For GaAs (wurtzite), the share of Ga replaced by Al is varied until the lattice parameter a reaches 4.003 Å within 0.001 Å. Each run is a PET-MAD-S 1.6 calculation in UPET. No values are stored for settings other than 0, 16.7, 50, 83.3 and 100 %.

The search opens with a run at 83.3 %, which gives 4.007 Å. At this point the value is too high. To find out which way to go, a run at 100 % is added, and it gives 4.009 Å.

A linear estimate from the previous two runs gives about 50 %. Next comes 50 %, the nearest available setting, with 4.003 Å. That result is close enough to 4.003 Å, and the search stops after three runs.